We want the share of Sb replaced by As at which InSb (zinc blende) has a density of 5.587 g/cm³, with a tolerance of 0.007 g/cm³. Each run is a PBEsol calculation in VASP. For this question, the set of allowed settings is fixed: 0, 25, 50, 75 and 100 %.

The first run, at 0 %, gives 5.661 g/cm³. The result of the first run, made at the edge of the range of settings, was above the target. This leaves settings on one side only. Of these, 50 % is run next, with the result 5.638 g/cm³. The last step went the right way but not far enough. The next run is further on, at 75 %. It gives 5.608 g/cm³. A linear estimate from the last two runs puts the target near 92 %. We use the closest available setting, 100 %. It gives 5.572 g/cm³. Settings 75 % and 100 % bracket the target of 5.587 g/cm³, yet both results lie outside the tolerance, and no setting exists between them. The best available result is therefore 5.572 g/cm³, obtained with 100 %. Drawing a straight line between the two results gives about 90 % as the point where the target would be reached.